The aim is to find the share of O replaced by S at which PbO (Pbcm) reaches a density of 7.25 g/cm³, to within 0.05 g/cm³. We use rVV10 calculations, run in the unnamed code. We can only run the calculation at 0, 25, 50, 75 and 100 %.

To begin with, we calculate at 75 % and get 7.37 g/cm³. This is above the target, and one point is not enough to show which way to move. A second run at 25 % gives 8.21 g/cm³.

We moved away from the target with that step, so we turn around and try 100 %. The result there is 7.25 g/cm³. With that, the result is within the tolerance and the search is done.

Here is a summary of all the runs above, listed in the order we ran them.

```
share replaced (%)  density (g/cm³)
75                             7.37
25                             8.21
100                            7.25
```